# Crystals that contain vanadium screened for a wanted minimum direct gap

This section identifies which of 11 crystals that contain vanadium has a minimum direct gap of 0.710 eV, within 0.080 eV. We calculated candidates one by one with AM05 in VASP.

The table gives the mean atomic mass, known beforehand for all candidates.

| candidate | mean atomic mass (u) |
|---|---|
| Ta3VSe10 (Amm2) | 98.8 |
| LuYV2O8 (I-4) | 41.1 |
| YScV2O8 (I-4) | 30.3 |
| Ta3VO10 (Amm2) | 53.8 |
| YV2InO8 (I-4) | 36.1 |
| YV2GaO8 (I-4) | 32.4 |
| K2VAgTe4 (Fddd) | 93.4 |
| K2VAgSe4 (Fddd) | 69.1 |
| Ta3VS10 (Amm2) | 65.3 |
| V2MoO8 (Cmm2) | 29.6 |
| YV2AlO8 (I-4) | 28.8 |

The choice of candidates followed a trend from earlier results for crystals that contain vanadium. In these, the minimum direct gap mostly falls as the mean atomic mass rises. For LuYV2O8, the first candidate, the minimum direct gap is 2.555 eV. To lower the result, we chose Ta3VSe10, whose mean atomic mass is higher (98.8 u). This gives 0.255 eV. A straight line through the last two results puts the target at a mean atomic mass of about 87.4 u. Of the remaining candidates, K2VAgTe4 comes nearest (93.4 u). It gives 0.687 eV. The result is within the tolerance, so the search ends with this crystal after three runs.